I wanted one of 13 crystals that contain potassium with a longitudinal speed of sound of 2.1 km/s, within 0.1 km/s. The candidates were calculated one by one with PET-OMAD-S in UPET. Here are the candidates with their known mean atomic mass:

| candidate | structure | mean atomic mass (u) |
|---|---|---|
| K4Na4SiGe3As8 | C2 | 55 |
| KNa5Sb2 | P3m1 | 50 |
| KAgO | I4/mmm | 54 |
| Cs3KI2Cl2 | I4/mmm | 95 |
| K3SbS3 | R3c | 48 |
| K2AuBi | Cmcm | 121 |
| KLiTe | P4/nmm | 58 |
| K3Sb | P6_3/mmc | 60 |
| CsK3Pd2Cl8 | Fmmm | 53 |
| K4CdP2 | R-3m | 47 |
| KLiHgTe2 | I-4m2 | 100 |
| KCdBi | P4/nmm | 120 |
| KCdSb | P4/nmm | 91 |

For crystals that contain potassium, earlier results suggest that those with a higher mean atomic mass mostly have a lower longitudinal speed of sound. That helps narrow down which candidate to try.

First up: KNa5Sb2, with a longitudinal speed of sound of 3.5 km/s. Since the result is above the target, I picked a crystal with a higher mean atomic mass, K2AuBi with 121 u, and got 2.1 km/s. This one meets the target of 2.1 km/s, so the search ends here after two runs.